Search among crystals with the wurtzite structure for a set longitudinal speed of sound

This memo tracks a search over 11 crystals with the wurtzite structure. Target longitudinal speed of sound: 2.513 km/s, within 0.200 km/s. Runs use CHGNet 0.3.0 in the chgnet package, one crystal at a time. Candidates and their known mean atomic mass:

| candidate | mean atomic mass (u) |
|---|---|
| GaSb | 95.7 |
| CuCl | 49.5 |
| AlN | 20.5 |
| ZnS | 48.7 |
| InAs | 94.9 |
| AlP | 29.0 |
| GaN | 41.9 |
| GaAs | 72.3 |
| GaP | 50.3 |
| AlAs | 51.0 |
| AlSb | 74.4 |

Earlier results on crystals with the wurtzite structure are used here. In that group, the longitudinal speed of sound is mostly lower where the mean atomic mass is higher.

Run 1 is CuCl. The longitudinal speed of sound comes out at 4.207 km/s. Above target. Next candidate: AlSb, whose mean atomic mass is higher at 74.4 u. Result: 3.777 km/s. The result is above target. We move to a higher mean atomic mass and pick InAs (94.9 u). Result: 2.735 km/s. Too high, so we look for a higher mean atomic mass. GaSb has 95.7 u. It gives 2.573 km/s. That matches the target of 2.513 km/s. This is the crystal sought.